**Finding the strain along [001] under uniaxial stress that gives K2PdBr4 (P4/mmm) its target volume per atom**

The question for K2PdBr4 (P4/mmm) is at which strain along [001] under uniaxial stress its volume per atom reaches 34.43 Å³, within 0.03 Å³. We answer it with r2SCAN calculations in VASP. The settings available for runs are 0, +1, +2 and +3 %, and only those.

Starting point: 0 %, which gives 34.00 Å³. So far the result is too low. We know that stretching a crystal usually gives it more volume, so that points to +1 % as the next setting. It gives 34.21 Å³. A linear estimate from the last two points puts the target near +2.0 %, so we run the closest setting, +2 %, and get 34.42 Å³. The search ends here, since this is within the tolerance. Total: three runs.